# Searching crystals of space group P4/mmm that contain carbon for a wanted elastic constant C44

In this part we want to find which of 11 crystals of space group P4/mmm that contain carbon has an elastic constant C44 of 166.93 GPa, within 4.00 GPa. The elastic constant C44 is calculated for one candidate at a time with PBE in CP2K. Here are the formation energies of all the candidates, as found in earlier calculations.

| candidate | formation energy (eV/atom) |
|---|---|
| TiTaC2 | -0.884 |
| HfTiC2 | -0.941 |
| NbAlC2 | -0.058 |
| ZrHfC2 | -1.008 |
| Ta2SiC | 0.055 |
| ZrSiCN | -0.346 |
| TaNbCN | -0.845 |
| TaMoC2 | -0.293 |
| Hf2SiC | -0.440 |
| ZrTaC2 | -0.828 |
| ZrAlC2 | 0.001 |

Among crystals of space group P4/mmm that contain carbon, earlier results show that a lower elastic constant C44 is mostly found where the formation energy is higher. This guided our choice.

For TaNbCN, our first candidate, we get an elastic constant C44 of 139.28 GPa. The value is below the target, so we picked ZrHfC2, which has a lower formation energy (-1.008 eV/atom). Its result is 169.64 GPa. This crystal fits the target of 166.93 GPa, and the search ends after two runs.